Which of the crystals that contain bismuth has the wanted mean nearest-neighbour distance

The question was which of these 11 crystals that contain bismuth has a mean nearest-neighbour distance of 1.974 Å, give or take 0.030 Å. I ran the candidates one by one with vdW-DF3-opt2 in Quantum ESPRESSO. For guidance I used the mean atomic mass, which is known for all of them:

| candidate | structure | mean atomic mass (u) |
|---|---|---|
| AlGaBiP | P3m1 | 84.16 |
| GeBi2Se4 | R3m | 115.21 |
| ZnSiBiSb | I2_12_12_1 | 106.05 |
| AlBiO3 | R3c | 56.79 |
| BiO2 | C2/c | 80.33 |
| Bi2Sb2S3 | R-3m | 108.24 |
| Ga4BiP3 | P-43m | 72.60 |
| Bi2Sb2O3 | R-3m | 101.35 |
| Bi4Se3 | R-3m | 153.26 |
| Bi2Sb2Se3 | R-3m | 128.34 |
| BaCaLi2Bi2 | P-3m1 | 101.54 |

For crystals that contain bismuth, earlier results show a clear trend. A higher mean atomic mass usually means a larger mean nearest-neighbour distance. So I picked candidates with that in mind.

The first run was for Bi2Sb2Se3. It gave a mean nearest-neighbour distance of 2.924 Å. The result was above the target. So I went to a lower mean atomic mass and chose Ga4BiP3 (72.60 u). That gave 2.443 Å. Too high. Next was AlBiO3, with a lower mean atomic mass of 56.79 u. The result was 1.985 Å. That matches 1.974 Å within the tolerance. This is the one. It took three runs.